## Candidates from crystals of the NiAs type for a required mean nearest-neighbour distance

Candidates: 12 crystals of the NiAs type. Wanted: a mean nearest-neighbour distance of 2.63 Å, allowing 0.02 Å. Each is calculated in turn with PET-OMat-S in UPET. Known mean atomic mass for all candidates:

| candidate | mean atomic mass (u) |
|---|---|
| ZrGe | 81.9 |
| TiBi | 128.4 |
| CoPd | 82.7 |
| NiBi | 133.8 |
| NiGe | 65.7 |
| GdN | 85.6 |
| BeSe | 44.0 |
| CoSi | 43.5 |
| GaAs | 72.3 |
| CrSe | 65.5 |
| LuTe | 151.3 |
| GaN | 41.9 |

For crystals of the NiAs type, a higher mean atomic mass has mostly gone with a larger mean nearest-neighbour distance in earlier results. This guides the choice here. Run 1: CoSi, with a mean nearest-neighbour distance of 2.32 Å. Too low, so next a crystal with a higher mean atomic mass: CoPd (mean atomic mass 82.7 u), which gives 2.64 Å. Match found: this is the crystal that was looked for. Search closed.